## The defect formation energy of point defects in crystals that contain tungsten and a search for a set value

The task is to find, among 12 point defects in crystals that contain tungsten, a crystal whose defect formation energy is 0.86 eV within 0.20 eV. Each candidate is calculated in turn with SevenNet-0+D3(BJ), using SevenNet 0.13.0. From earlier calculations, the candidates have the following maximum shifts of a host atom:

```
candidate,crystal structure,defect,max. shift of a host atom (Å)
W4Se3S5,Pm,"W vacancy (site 2 of 4), cell of 23 atoms",0.185
WMoTeS3,P3m1,"Te-on-S antisite (site 1 of 3), cell of 24 atoms",0.107
WMoSeS3,P3m1,"W-on-Mo antisite, cell of 24 atoms",0.010
WMoS4,P-6m2,"Mo interstitial, cell of 25 atoms",1.008
WSe2,P6_3/mmc,"H interstitial, cell of 25 atoms",0.054
W2Mo2Se3S5,Pm,"Mo-on-W antisite (next to 4 S and 2 Se), cell of 24 atoms",0.018
W4Te3S5,Pm,"S-on-W antisite (site 2 of 4), cell of 24 atoms",0.260
WMo2Se3S3,Cm,"Mo vacancy (next to 2 S and 4 Se), cell of 26 atoms",0.207
W2Mo2SeS7,Cm,"W vacancy (next to 4 S and 2 Se), cell of 23 atoms",0.410
WMoTe2Se2,P3m1,"Te-on-Se antisite (next to 3 Mo), cell of 24 atoms",0.075
W3MoSe5S3,P3m1,"S-on-Se antisite (site 2 of 5), cell of 36 atoms",0.061
WMoTe2S2,P3m1,"Mo vacancy, cell of 23 atoms",0.092
```

Among point defects in crystals that contain tungsten, a larger maximum shift of a host atom mostly goes with a higher defect formation energy, as earlier results show. The search uses this to pick candidates.

We start with the S-on-W antisite in W4Te3S5 and obtain 4.24 eV.

This is too high, so the next candidate has a smaller maximum shift of a host atom: the W-on-Mo antisite in WMoSeS3, at 0.010 Å. It gives 0.14 eV.

From a straight line through the two latest results, the target lies at a maximum shift of a host atom of roughly 0.054 Å. We take the H interstitial in WSe2, with 0.054 Å, and obtain 0.96 eV.

Its value matches the target of 0.86 eV within the tolerance, so this is the crystal we were looking for.